Among 11 crystals that contain tantalum, we look for a Fermi velocity of 8.0 ×10⁵ m/s within 0.2 ×10⁵ m/s. Candidates are run one after another, with r2SCAN in Quantum ESPRESSO. Geometries were taken from an earlier relaxation with PBEsol. The table lists the known mean atomic mass of every candidate.

\begin{tabular}{lrr}
\hline
candidate & structure & mean atomic mass (u) \\
\hline
TaVH & Cm & 78 \\
TaSiC2 & Pmm2 & 58 \\
TaC & WC type & 96 \\
TaW3 & Fm-3m & 183 \\
Ta2W & I4/mmm & 182 \\
TaC & zinc blende & 96 \\
TaVN2 & P-3m1 & 65 \\
TaVCN & P3m1 & 64 \\
TaSiC2 & P3m1 & 58 \\
TaW2 & I4/mmm & 183 \\
TiTaCN & P3m1 & 64 \\
\hline
\end{tabular}

Earlier results show a trend for crystals that contain tantalum. A higher mean atomic mass usually comes with a higher Fermi velocity. We choose candidates with this in mind.

For TaVCN, the first candidate, the Fermi velocity is 2.9 ×10⁵ m/s. Below target. TaW3 has a higher mean atomic mass, 183 u, and gives 7.9 ×10⁵ m/s. That is the crystal we were after. The search ends.